For TiSi (Pnma), the share of Ti replaced by Sc required for a lattice parameter a of 6.636 Å within 0.010 Å is located by successive PBE runs in Quantum ESPRESSO. Calculations are available only at the following settings: 0, 6.25, 12.5 and 25 %.

Starting at 0 %, the calculation returns 6.535 Å.
An extreme setting was tried first. Its result was too low, which leaves only the settings on one side of it. Of these, 12.5 % is run next and gives 6.629 Å.
This meets the target of 6.636 Å within tolerance, and the search stops.